Screening films that contain arsenic for a target ionisation energy

We look among 12 films that contain arsenic for one with an ionisation energy of 4.451 eV, within 0.030 eV. The candidates are calculated one after the other with PBEsol, using GPAW 26.7.0.

Earlier calculations give the mean nearest-neighbour distance for every candidate, as set out in the following table.

| candidate | crystal structure | film | mean nearest-neighbour distance (Å) |
|---|---|---|---|
| BaZn2As2(101) | – | 8 Å, As at the surface | 2.6369 |
| Ga2SbAs(11-20) | R3m | 8.3 Å | 2.5021 |
| Na3AsS4(001) | I-43m | 7.0 Å | 2.4240 |
| GaB2As3(110) | Cmc2_1 | 10.7 Å | 2.1118 |
| CdSnAs2(110) | I-42d | 8.7 Å | 2.5941 |
| Al2SbAs(11-20) | P3m1 | 6.3 Å | 2.4952 |
| Ga2BiAs(11-20) | R3m | 8.5 Å | 2.5318 |
| Ga2InAs3(11-20) | P3m1 | 6.2 Å | 2.4848 |
| Al6SbAs2P3(100) | C2 | 18.0 Å | 2.4057 |
| SrCd2As2(0001) | P-3m1 | 7.3 Å | 2.7341 |
| Ga3SbAs2(100) | Imm2 | 6.2 Å | 2.4897 |
| GaBSbAs(11-20) | R3m | 3.8 Å | 2.1572 |

Among films that contain arsenic, a larger mean nearest-neighbour distance has mostly gone together with a lower ionisation energy in earlier results, and this is used to choose among the candidates.

The first candidate is GaBSbAs(11-20), whose ionisation energy comes out as 5.164 eV. As the result lies above the target, the next choice is Al6SbAs2P3(100), with a larger mean nearest-neighbour distance of 2.4057 Å. It gives 5.284 eV. The result for Al6SbAs2P3(100) runs against the expected tendency and moves away from the target. Other things besides mean nearest-neighbour distance must play a part, so the search continues. As the result lies above the target, the next choice is SrCd2As2(0001), with a larger mean nearest-neighbour distance of 2.7341 Å. It gives 4.254 eV. From the last two results, a straight line suggests a mean nearest-neighbour distance of about 2.6713 Å. The remaining candidate closest to this is BaZn2As2(101) (2.6369 Å), giving 4.466 eV. The result fits the target, so this is the crystal in question. In all, four runs were made.